This search covers 12 crystals that contain gallium. The target is a band gap of 2.154 eV, within 0.200 eV. We run B3LYP in PySCF 2.15.1 for one candidate at a time. We did not relax the structures with the same method. The relaxation was done before, with PBE. Each candidate has a known mean atomic mass. You find it in the following table.

| candidate | structure | mean atomic mass (u) |
|---|---|---|
| Ga3As2N | I-4m2 | 62.2 |
| GaAlN2 | P3m1 | 31.2 |
| AlGa2InSb4 | P-4m2 | 96.0 |
| GaInSbAs | P3m1 | 95.3 |
| Ga3AsP2 | P3m1 | 57.7 |
| GaN | zinc blende | 41.9 |
| GaP | wurtzite | 50.3 |
| GaAlN2 | P-4m2 | 31.2 |
| GaAlAs2 | P-4m2 | 61.6 |
| GaInSb2 | P-4m2 | 107.0 |
| GaAs | zinc blende | 72.3 |
| GaAlP2 | P-4m2 | 39.7 |

Earlier results for crystals that contain gallium show a pattern. Those with a higher mean atomic mass mostly have a smaller band gap. This guides our choice.

First we calculate GaAs. Its band gap is 1.123 eV. This is too low. So we pick a crystal with a lower mean atomic mass: Ga3AsP2, with 57.7 u. It gives 2.029 eV. The search ends here, after two runs. This is the crystal we looked for.